This search covers 13 crystals of space group R3m. It seeks a density of 8.0 g/cm³ (tolerance 0.2 g/cm³) and calculates it with r2SCAN+D3(BJ) in GPAW for one candidate at a time. Each candidate's mean atomic mass is known beforehand, as listed below.

```
candidate	mean atomic mass (u)
Hg2TeSe	151.9
TiWS4	60.0
Cd2AsCl	83.8
In2TeSe	109.1
Mg2AsI	62.6
GaTlTeSe	120.2
AlGa3As3P	61.5
Al2TeSe	65.1
AlGaSbAs	73.3
Ga2TeSe	86.5
Al2SeS	41.2
WSeS	98.3
Cd2BiCl	117.3
```

Earlier results for crystals of space group R3m show that those with a higher mean atomic mass mostly have a higher density. This guides the choice here. For AlGa3As3P, the first candidate, the result is 4.6 g/cm³. Below the target. A higher mean atomic mass is tried with GaTlTeSe (120.2 u), which gives 6.7 g/cm³. To bring the value up, Hg2TeSe follows, whose mean atomic mass of 151.9 u is higher. Result: 7.9 g/cm³. This is the crystal the search was for, and no further candidate is checked.